I want to find, among 15 films with (010) faces that contain phosphorus, one with a surface energy of 2.07 J/m² within 0.06 J/m². Each candidate is calculated separately with MACE-MPA-0 in MACE. The table below shows the mean nearest-neighbour distance for every candidate, taken from earlier calculations.

\begin{tabular}{lrrr}
\hline
candidate & crystal structure & film & mean nearest-neighbour distance (Å) \\
\hline
Zr2NiP(010) & P2\_1/m & 7.3 Å & 2.480 \\
GaIn2Sb2P(010) & Imm2 & 13.3 Å & 2.608 \\
Al2Ga3AsP4(010) & Cm & 3.9 Å & 2.330 \\
Ga5As3P2(010) & Cm & 7.9 Å & 2.397 \\
Al2AsP(010) & Pmc2\_1 & 6.8 Å & 2.394 \\
Pd3P(010) & Pnma & 11.1 Å & 2.327 \\
NiAsP(010) & Pca2\_1 & 5.6 Å & 2.276 \\
MoAsP(010) & Cmc2\_1 & 11.5 Å & 2.360 \\
Al4Sb2AsP(010) & Cm & 4.1 Å & 2.432 \\
CoReP(010) & Pnma & 3.8 Å & 2.207 \\
Ge2PNO(010) & Cc & 9.3 Å & 1.904 \\
Al5InAs3P3(010) & Cm & 6.0 Å & 2.383 \\
MnCoP(010) & Pnma & 6.8 Å & 2.255 \\
Co2P(010) & Pnma & 5.2 Å & 2.196 \\
AlB3P2N2(010) & Cm & 6.1 Å & 1.661 \\
\hline
\end{tabular}

Earlier results for films with (010) faces that contain phosphorus show that those with a larger mean nearest-neighbour distance mostly have a lower surface energy. I use this to choose the next candidate. I start with Pd3P(010), whose surface energy comes out as 1.22 J/m². The result is below the target. Next I try Co2P(010), whose mean nearest-neighbour distance is smaller (2.196 Å), and obtain 2.06 J/m². The result is within the tolerance, so this is the crystal I wanted.